At which shear strain between [110] and [001] does the minimum direct gap of WO3 (ReO3 type) reach 3.690 eV, within 0.010 eV? We answer this with r2SCAN0 calculations in VASP 6.6.1. The crystal structures had been relaxed with HSE06 before these calculations. The settings available for the runs are 0, +1.5, +3 and +4.5 %, and no others.

The first run, at 0 %, gives 3.806 eV. The value from the first run, made at the extreme setting, is too high. With only one direction left, we take +3 % next. The result is 3.719 eV. Following a straight line through the two latest results, the target should lie near +4.0 %. The run at +4.5 %, the nearest setting, gives 3.665 eV. Between the neighbouring settings +3 % and +4.5 % lies the target of 3.690 eV, and neither result is within the tolerance. The nearest is +4.5 %, at 3.665 eV. Linear interpolation between the two results places the target at roughly +3.8 %.